## Data on Li2HCl (R-3m): strain along [1-100] under uniaxial stress and the resulting mean nearest-neighbour distance

The aim is to find the strain along [1-100] under uniaxial stress at which the mean nearest-neighbour distance of Li2HCl (R-3m) reaches 2.31 Å, to within 0.01 Å. The mean nearest-neighbour distance is calculated with MACE-MPA-0 in MACE. Calculations are available only at the following settings: 0, +1, +2 and +3 %.

The first run, at 0 %, gives 2.33 Å.

With the first value too high at an end of the available range, all remaining settings lie on one side of it. Next comes +2 %, at which the result is 2.29 Å.

A straight line through the last two runs reaches the target at about +1.0 %. The nearest available setting is +1 %, which gives 2.31 Å.

As this falls within the tolerance, the search is complete.

The table below lists every run described above, in the order in which it was carried out.

```
strain (%)  mean nearest-neighbour distance (Å)
0                                          2.33
2                                          2.29
1                                          2.31
```